Among 12 crystals that contain sodium, we search for one with a band gap of 1.71 eV within 0.20 eV, calculating each candidate separately with r2SCAN in VASP. These values were computed on structures relaxed beforehand with PBE. We start from the mean atomic mass, which is known for all candidates:

```
candidate   structure  mean atomic mass (u)
Na2Re2AsP        P4mm                  87.4
NaAlGe         P4/nmm                  40.9
K5NaSe3         P-62m                  50.6
Na5In3O4         Cmmm                  43.6
Na2MoO4        spinel                  29.4
Na2SnPbO4       P-6m2                  54.5
Na6IClO2       P4/mmm                  33.2
NaYF4            R-3m                  31.3
NaLi4Tl3S4      P-43m                  66.0
NaCrS2           C2/m                  34.8
KNaSe            Pnma                  47.0
NaHg2          P6/mmm                 141.4
```

Among crystals that contain sodium, earlier results show that the band gap is mostly smaller where the mean atomic mass is higher. This rule guides the search.

For Na2MoO4, the first candidate, the result is 4.74 eV. To bring the result down, the search picks a crystal with a higher mean atomic mass: NaLi4Tl3S4 (66.0 u). It gives 1.19 eV. Drawing a straight line through the last two points suggests a mean atomic mass of roughly 60.6 u. We take Na2SnPbO4, with 54.5 u, and obtain 0.00 eV. For Na2SnPbO4, the outcome runs against the tendency, so mean atomic mass does not account for everything. The search goes on. As the value falls short of the target, the next candidate should have a lower mean atomic mass. This is NaYF4, at 31.3 u, which gives 7.46 eV. The last two results, joined by a straight line, point to a mean atomic mass of about 49.2 u. Nearest among those left is K5NaSe3 (50.6 u), which yields 1.60 eV. This is the crystal we were looking for, so the search ends.